# RbAu3Se2 (P-3m1): determination of the biaxial strain in the (0001) plane that yields a target electronic permittivity

The target is an electronic permittivity of 7.066 for RbAu3Se2 (P-3m1), with an accepted deviation of 0.030. The required biaxial strain in the (0001) plane is found from a series of PBEsol calculations in VASP. Runs are restricted to the settings 0, +1.2, +2.4 and +3.6 %.

At 0 %, a value of 7.463 is obtained in the first run. The first run was made at the extreme setting of the range, and the value obtained there was too high. Only settings on one side remain, so +2.4 % is run next. It gives 7.065. This result is accepted as within the tolerance, and the search is concluded. The setting at which exactly 7.066 would be reached is estimated at about +2.39 % by interpolating between the runs.